Goal: find, among 11 point defects in crystals that contain carbon, a crystal whose change in volume per atom is 1.5 % within 0.2 %. Calculations use PET-OMAD-S in UPET, one candidate at a time. Earlier calculations already give the distance to the site's neighbours of every candidate, listed below.

| candidate | crystal structure | defect | mean distance to neighbours (Å) |
|---|---|---|---|
| Ti2SnC | P6_3/mmc | 6.25% Ta | 2.15 |
| TaNb2SiC4 | P3m1 | N-doped, cell of 32 atoms | 2.02 |
| Si3Ge4C | R3m | Ga-doped, cell of 32 atoms | 2.38 |
| Si5Ge2SnC4 | P3m1 | Al-doped, cell of 36 atoms | 2.11 |
| Ge3C | R3m | 8.33% P | 2.04 |
| Hf2VC3 | P2/m | 25% Sc | 2.33 |
| NbC | zinc blende | Sb-doped, cell of 32 atoms | 2.11 |
| TaSi5C6 | P3m1 | 16.7% P | 2.42 |
| ZrTiC2 | R-3m | Sc-doped, cell of 28 atoms | 2.27 |
| Si5Ge3C2 | R3m | P-doped, cell of 30 atoms | 2.39 |
| Zr3HfCN3 | I4mm | 8.33% O | 2.35 |

Within point defects in crystals that contain carbon, earlier results mostly pair a larger distance to the site's neighbours with a larger change in volume per atom. The selection follows this.

The search starts with Ti2SnC with 6.25% Ta, whose change in volume per atom comes out at 0.3 %.

With the value too low, Sc-doped ZrTiC2 comes next for its larger distance to the site's neighbours of 2.27 Å, and it gives 1.5 %.

Close enough to 1.5 %. This crystal is the one, found after two runs.